At which pressure does the lattice parameter c of FeCoNi6B4 (Amm2) reach 6.9430 Å? We allow a tolerance of 0.0040 Å and find the answer with PBEsol calculations in VASP 6.6.1. To answer this, we work with a short list of settings: 0, 4, 8 and 12 GPa. No other settings can be used for the runs.

As a starting point we choose 0 GPa, and the calculation gives 6.9743 Å.

At this point the result is too high. Here a basic fact helps us: pressure usually shortens the lattice parameters. Following it, we choose 8 GPa for the next run and obtain 6.9175 Å.

If we draw a straight line through the last two results, it meets the target at roughly 4.4 GPa. We take the closest available setting, 4 GPa, and get 6.9450 Å.

This is close enough to the target of 6.9430 Å, so the search ends after three runs.